Using PBE in VASP, the volume per atom of 16 crystals of space group Im-3m is calculated one at a time until one comes to 27.5 Å³, within 0.8 Å³. For every candidate the mean atomic mass is already available, as shown in the following table.

```
candidate  mean atomic mass (u)
BiO4                       54.6
RbIr3                     165.5
TaF4                       51.4
Ta4N                      147.6
Be                          9.0
Pb4H                      166.0
CdC4                       32.1
MnSi4                      33.5
Y4I                        96.5
PbH6                       30.5
WGe4                       94.9
CuH3                       16.6
Sc4Mo                      55.2
Al4Cu                      34.3
Na4N                       21.2
Cu3O                       51.7
```

The choice was guided by earlier results for crystals of space group Im-3m, where those with a higher mean atomic mass mostly had a larger volume per atom.

1. I started with RbIr3, which gave 19.8 Å³.
2. The value is too low, so the next choice was Pb4H, whose mean atomic mass is higher at 166.0 u. It came out at 27.8 Å³.

That matches the target of 27.5 Å³ within the tolerance, so this is the crystal I was looking for. It took two runs to find it.